Matching a target maximum zone-centre phonon frequency without LO shift among crystals that contain cadmium

We search 12 crystals that contain cadmium for one with a maximum zone-centre phonon frequency without LO shift of 250 cm⁻¹ within 20 cm⁻¹, calculating the maximum zone-centre phonon frequency without LO shift with MACE-MPA-0 in MACE for one candidate at a time.

Each candidate's mean atomic mass, known in advance, appears in the table below.

| candidate | structure | mean atomic mass (u) |
|---|---|---|
| CaCd2SbP | P3m1 | 84 |
| Mg2Zn2CdO5 | Imm2 | 37 |
| TiCdH2O4 | Pm | 28 |
| Cd2SbI | R-3m | 118 |
| MnCdTe2 | P-3m1 | 106 |
| BaCd2SbP | P3m1 | 103 |
| Mg3CdO4 | Pm | 31 |
| Mg3Zn2CdO6 | P3m1 | 34 |
| CdPb3Te2S2 | P4/mmm | 132 |
| BaMgCd2O4 | P4/mmm | 56 |
| Mg4CdTe5 | R3m | 85 |
| TaCd2BiO6 | R-3 | 71 |

Earlier results for crystals that contain cadmium show that those with a higher mean atomic mass mostly have a lower maximum zone-centre phonon frequency without LO shift, and this trend guides the choice among the candidates.

We start with MnCdTe2, whose maximum zone-centre phonon frequency without LO shift comes out at 136 cm⁻¹.

To bring the value up, we select Mg4CdTe5, whose mean atomic mass of 85 u is lower, and obtain 249 cm⁻¹.

With this result, the search finds the crystal that matches the target of 250 cm⁻¹.